## Screening crystals that contain tungsten by minimum direct gap

Which of 14 crystals that contain tungsten has a minimum direct gap of 1.65 eV, within 0.05 eV? We calculate the minimum direct gap one candidate at a time with LDA in GPAW 26.7.0.

Each candidate comes with a known mean atomic mass, listed below.

<table>
<tr><th>candidate</th><th>mean atomic mass (u)</th></tr>
<tr><td>WMoO4 (P-6m2)</td><td>57.30</td></tr>
<tr><td>WMoTe2Se2 (P3m1)</td><td>115.49</td></tr>
<tr><td>GaWBiO6 (P312)</td><td>62.06</td></tr>
<tr><td>W2TeSe2S (P3m1)</td><td>114.21</td></tr>
<tr><td>Zn4WO7 (F-43m)</td><td>46.45</td></tr>
<tr><td>WMoTeS3 (P3m1)</td><td>83.93</td></tr>
<tr><td>WSe2 (R3m)</td><td>113.93</td></tr>
<tr><td>W2Te3Se (P3m1)</td><td>138.24</td></tr>
<tr><td>W2Se3S (Cm)</td><td>106.11</td></tr>
<tr><td>W3MoSe6S2 (P3m1)</td><td>98.78</td></tr>
<tr><td>Cs4WSO6 (P3)</td><td>70.29</td></tr>
<tr><td>WMoSeS3 (P3m1)</td><td>75.82</td></tr>
<tr><td>W2MoS6 (P3m1)</td><td>72.89</td></tr>
<tr><td>WO3 (ReO3 type)</td><td>57.96</td></tr>
</table>

To choose candidates, we use a trend from earlier results: among crystals that contain tungsten, a higher mean atomic mass mostly comes with a smaller minimum direct gap.

1. First we compute Cs4WSO6 and find a minimum direct gap of 2.25 eV.
2. The result exceeds the target. Next comes W3MoSe6S2, whose mean atomic mass is higher at 98.78 u, and it yields 0.75 eV.
3. A linear estimate from the last two results suggests a mean atomic mass of roughly 81.69 u. The closest remaining candidate is WMoTeS3 (83.93 u), which yields 1.31 eV.
4. Fitting a straight line to the last two results places the target at a mean atomic mass of about 74.91 u. WMoSeS3, at 75.82 u, is the closest of those left, and its result is 1.22 eV.
5. WMoSeS3 goes against the rule of thumb and moves away from the target. The mean atomic mass alone does not decide, and we go on. We need a lower mean atomic mass and take W2MoS6, with 72.89 u. It returns 1.63 eV.

This meets the target 1.65 eV, so this crystal is the one we look for. The search ends after five runs.